### Screening of crystals that contain magnesium for a target elastic constant C12

The search covers 12 crystals that contain magnesium, with the aim of finding an elastic constant C12 of 130.1 GPa (tolerance 3.0 GPa). Candidates were calculated one after another with SevenNet-0 in SevenNet 0.13.0. For each candidate, the mean nearest-neighbour distance is available from earlier calculations and is given in the following table.

```
candidate,mean nearest-neighbour distance (Å)
Mg3TeSeS (P3m1),2.58
Mg3Cd3Se2S4 (P3m1),2.53
MgCdS2 (P-4m2),2.50
MgHgO2 (R-3m),2.05
Mg3CdN (Pm-3m),2.39
Mg2Sc3GaO8 (R-3m),2.04
MgZnSeS (P3m1),2.42
Mg5Cd2O7 (I4/mmm),2.12
MgZnO2 (P3m1),2.00
MgZnGeSnO6 (R3),1.97
Mg6GaSn (P4/mmm),3.08
MgInAsSe (R3m),2.63
```

Earlier results for crystals that contain magnesium show that those with a larger mean nearest-neighbour distance mostly have a lower elastic constant C12. This trend guided the choice of candidates.

1. The first candidate is Mg3TeSeS, with an elastic constant C12 of 32.4 GPa.
2. To raise the result, a candidate with a smaller mean nearest-neighbour distance was selected: MgZnGeSnO6, with 1.97 Å. It gives 128.7 GPa.

The result matches the target of 130.1 GPa within the tolerance, so this is the crystal sought.